This search asks which of 9 films that contain sulfur has an ionisation energy of 5.0 eV, within 0.1 eV. We calculate the ionisation energy with r2SCAN in VASP, one candidate at a time. From earlier calculations, the mean nearest-neighbour distance of every candidate is known:

```
candidate       crystal structure    film  mean nearest-neighbour distance (Å)
GaInTeS2(010)                Imm2   7.5 Å                               2.4311
CsCSN(100)                   Pnma  15.9 Å                               1.7909
Cd2HgTe2S(010)               Imm2   6.7 Å                               2.6638
Pb5Se2S3(010)                Immm  12.2 Å                               2.7729
Hg2TeS(11-20)                 R3m   8.8 Å                               2.5733
SrS(110)                rock salt  12.7 Å                               2.9336
YTlS2(11-20)                 R-3m   7.9 Å                               2.7405
HfSnS4(110)                  Imma  10.3 Å                               2.4471
CuAsS(010)                   Pnma   5.6 Å                               2.1928
```

For films that contain sulfur, earlier results link a larger mean nearest-neighbour distance to a lower ionisation energy in most cases, and the choice of the next candidate follows this trend.

First, we calculate CsCSN(100) and obtain 5.8 eV. That is too high, so the next candidate has a larger mean nearest-neighbour distance: CuAsS(010), at 2.1928 Å. It gives 5.0 eV. This crystal meets the target, and the search ends.